Calculations with r2SCAN+D3(BJ) in VASP are used to find the pressure at which N (C2/c) attains a maximum zone-centre phonon frequency without LO shift of 2510.8 cm⁻¹, to within 0.7 cm⁻¹. Runs can be carried out at 0, 2, 4, 6 and 8 GPa, and at no other setting.

At 0 GPa, the initial run gives 2497.2 cm⁻¹.

The value from the first run, made at the end of the available range, is too low. The search accordingly moves to the settings that remain on one side, beginning with 2 GPa, which gives 2500.0 cm⁻¹.

Following a straight line through the two latest results leads to about 9.7 GPa. The nearest setting, 8 GPa, produces 2510.8 cm⁻¹.

The result therefore matches the target of 2510.8 cm⁻¹ within the tolerance, and no further runs are needed.